## Finding the strain along [1-100] under uniaxial stress that gives WS2 (P6_3/mmc) a chosen volume per atom

Using PBE+D3(BJ) in the unnamed plane-wave code, we search for the strain along [1-100] under uniaxial stress at which the volume per atom of WS2 (P6_3/mmc) comes to 17.605 Å³, allowing a deviation of 0.030 Å³. The setting must come from the list 0, +1.5, +3 and +4.5 %, as these are the only values at which a run is possible.

We begin at 0 % and obtain 17.434 Å³. The value so far is too low. Since stretching a crystal usually gives it more volume, the next run moves to +3 %, which gives 17.783 Å³.

A linear estimate from the last two runs places the target near +1.5 %. We run at +1.5 %, the closest available setting, and obtain 17.609 Å³. This lies within the tolerance, and the search ends after three runs.